Searching crystals of space group Ama2 for a given mean nearest-neighbour distance

I look for a mean nearest-neighbour distance of 2.377 Å, within 0.010 Å, among 10 crystals of space group Ama2. The calculations are done with PBEsol in GPAW, one crystal at a time. What I have to start with is the mean atomic mass of each candidate, listed below.

| candidate | mean atomic mass (u) |
|---|---|
| NbCr2Ga | 67 |
| TiMn2Sn | 69 |
| TaTlCu2S4 | 80 |
| NbVN2 | 43 |
| Ga2CdS4 | 54 |
| Zn2AlCuTe4 | 91 |
| GaAgTe2 | 108 |
| CuInS2 | 61 |
| Zn2SiGeAs4 | 66 |
| CdCu2SiTe4 | 97 |

Within crystals of space group Ama2, earlier results point to a trend: the mean atomic mass and the mean nearest-neighbour distance mostly increase together. I choose the next candidate with this in mind.

My first choice is Zn2AlCuTe4, with a result of 2.562 Å. The result is too high. The next candidate should have a lower mean atomic mass, so I take NbCr2Ga, with 67 u, and obtain 2.425 Å. Drawing a straight line through the two latest points, I expect the target at a mean atomic mass of about 59 u. I take CuInS2, at 61 u, the nearest one left, and obtain 2.326 Å. A linear estimate from the last two runs gives a mean atomic mass of about 64 u. The closest candidate still available is Zn2SiGeAs4, at 66 u, and it comes out at 2.380 Å. That meets the target 2.377 Å within the tolerance, so the search ends with this crystal.